For Si3Ge3N8 (R3), the biaxial strain in the (0001) plane is varied until the minimum direct gap reaches 5.154 eV within 0.020 eV. Each run is a GLLB-SC calculation in GPAW. The geometries come from an earlier relaxation with PBEsol. Results are available for -4.5, -3, -1.5 and 0 %, and nowhere in between.

At 0 %, the starting run gives 4.921 eV. Starting from an end of the range produced a value that was too low, so all remaining candidates lie on one side. Next in line is −1.5 %, with a result of 5.158 eV. That result is close enough to 5.154 eV, and the search stops after two runs. The value of 5.154 eV itself would fall at about −1.47 %, by interpolation between the runs.